## Biaxial strain in the (001) plane as a means of setting the density of Cr3B4 (Immm)

At which biaxial strain in the (001) plane does the density of Cr3B4 (Immm) come to 5.840 g/cm³, to within 0.010 g/cm³? Calculations with PBE in VASP are used to answer this. Calculations are available only at the following settings: -1, 0, +1 and +2 %.

Starting at 0 %, the value obtained is 5.928 g/cm³.

So far the result is too high. It is known that stretching a crystal usually lowers its density. The search therefore moves to +1 %, which yields 5.842 g/cm³. The deviation from the target is within the tolerance, and the search stops here.